**How to pick, from crystals that contain manganese, a crystal with a given maximum atomic spin moment**

In this example we have 9 crystals that contain manganese and want to find one whose maximum atomic spin moment is 2.55 μB, within 0.10 μB. The maximum atomic spin moment is calculated for one candidate at a time, using PBEsol in GPAW.

The table below lists the volume per atom of all candidates, taken from calculations done earlier.

```
candidate            volume per atom (Å³)
MnCo4Ni2Pt (I4/mmm)                11.341
Mn2CdCo (F-43m)                    13.456
MnWB8 (P2/m)                        7.860
Mn2TeS (P3m1)                      25.069
MnAl2Fe (P4/mmm)                   12.126
MnPt5 (Cmmm)                       14.726
MnFeB8 (P2/m)                       7.112
MnAs (Pnma)                        13.621
MnZnSe2 (P3m1)                     23.489
```

To choose among the candidates, we rely on earlier results for crystals that contain manganese. In those, a larger volume per atom has mostly been accompanied by a larger maximum atomic spin moment. The first candidate is MnFeB8, and the calculation gives a maximum atomic spin moment of 0.52 μB. The result is too low. Following our rule, we turn to MnPt5, which has a larger volume per atom of 14.726 Å³, and obtain 3.56 μB. A linear estimate from the last two results gives a volume per atom of about 12.196 Å³. The closest remaining candidate is MnAl2Fe, at 12.126 Å³. The result is 2.12 μB. From a linear estimate based on the last two results, the target lies at a volume per atom of about 12.902 Å³. Among those left, Mn2CdCo is nearest (13.456 Å³) and gives 3.13 μB. This is where the search finishes, and it finishes without finding the crystal we wanted. From what we have learned so far, and following the rule behind the search, its volume per atom ought to fall between 12.126 Å³ and 13.456 Å³. None of the remaining candidates has a volume per atom in that interval, so no further runs are needed. For reference, the best result came from MnAl2Fe, at 2.12 μB.